### Finding the shear strain between [11-20] and [1-100] that gives ZrHf2S6 (P-3m1) the wanted minimum direct gap

Question: which shear strain between [11-20] and [1-100] brings the minimum direct gap of ZrHf2S6 (P-3m1) to 1.330 eV, within 0.009 eV? We use LDA calculations in VASP to find out. Before these calculations, the structures were relaxed with a different method, PBE+D3(BJ). Only the settings 0, +1.5, +3 and +4.5 % can be used for the runs.

At +3 %, the first run gives 1.206 eV. The result is below the target. To find the direction, we run at +4.5 %. This gives 1.141 eV. From the last two runs, a straight line points to about +0.1 %. We use 0 %, the nearest available setting. The result is 1.328 eV. The result is within the tolerance. The search is done.